## Screening films that contain tungsten for a target density of states near the Fermi level

Here we look for a crystal among 12 films that contain tungsten with a density of states near the Fermi level of 0.307 states/eV per atom, within 0.030 states/eV per atom, calculating the density of states near the Fermi level with PBE in GPAW candidate by candidate.

For each candidate, the mean nearest-neighbour distance is known from earlier calculations:

```
candidate,crystal structure,film,mean nearest-neighbour distance (Å)
K2WCl6(111),Fm-3m,17.3 Å,2.617
WO2(001),P4_2/mnm,4.1 Å,1.958
W4BO(100),I-4m2,4.4 Å,2.108
VWO4(010),Cmmm,13.7 Å,1.951
WC(11-20),WC type,7.3 Å,2.126
W2Si2GeSn(110),–,"9 Å, Sn at the surface",2.614
IrW(001),Pmma,9.7 Å,2.708
Ta5WC6(010),Cmmm,6.7 Å,2.160
TiWSi2(010),P-6m2,7.4 Å,2.540
VWSi2Ge2(010),Cmmm,4.0 Å,2.549
WMoSi4(110),Cmme,3.9 Å,2.406
NbWSi2Ge2(010),Amm2,4.7 Å,2.587
```

As a guide, earlier results show that films that contain tungsten with a larger mean nearest-neighbour distance mostly have a higher density of states near the Fermi level.

1. The first candidate is NbWSi2Ge2(010), and its density of states near the Fermi level comes out as 0.964 states/eV per atom.
2. Since the result is above the target, a crystal with a smaller mean nearest-neighbour distance comes next. WO2(001), at 1.958 Å, gives 0.289 states/eV per atom.

This is the crystal that was being looked for, so the search ends here.